**A search among crystals of four elements for a chosen minimum direct gap**

Using r2SCAN in VASP, I calculated the minimum direct gap for one candidate at a time, to find which of 12 crystals of four elements reaches 2.745 eV within 0.100 eV. Before these calculations, the structures were relaxed with PBE.

The known values of mean atomic mass for the candidates are these:

| candidate | structure | mean atomic mass (u) |
|---|---|---|
| Ba3HfTi2O9 | Cmmm | 55.35 |
| AlIn3Sb2P2 | Amm2 | 84.61 |
| Cu2ZnSnS4 | Pmn2_1 | 54.93 |
| SrAl2PbO6 | Imm2 | 44.48 |
| Zr2HfTiS8 | P-4m2 | 55.44 |
| Ba2SrTi3O9 | Amm2 | 43.32 |
| MgZnSi2N4 | Pc | 25.24 |
| Mg2ZnCdO4 | P4/mmm | 36.30 |
| Ga3BSb4N8 | Pm | 51.19 |
| AlGaBi2O6 | R-3 | 61.07 |
| Cs2Pb2I3Cl3 | Pmmm | 116.73 |
| AlIn2Sb2As | Imm2 | 95.84 |

In earlier results for crystals of four elements, the mean atomic masses and minimum direct gaps mostly move in opposite directions, a higher mean atomic mass going with a smaller minimum direct gap. I used this when choosing among the candidates.

The search began with Zr2HfTiS8, which gave 0.605 eV. As the value was too low, I moved to MgZnSi2N4, whose mean atomic mass of 25.24 u is lower. It gave 4.389 eV. On a straight line through the two latest results, the target corresponds to a mean atomic mass of about 38.36 u. Among the remaining crystals, Mg2ZnCdO4 is closest at 36.30 u. It gave 2.698 eV. This is the crystal sought. The search took three runs in total.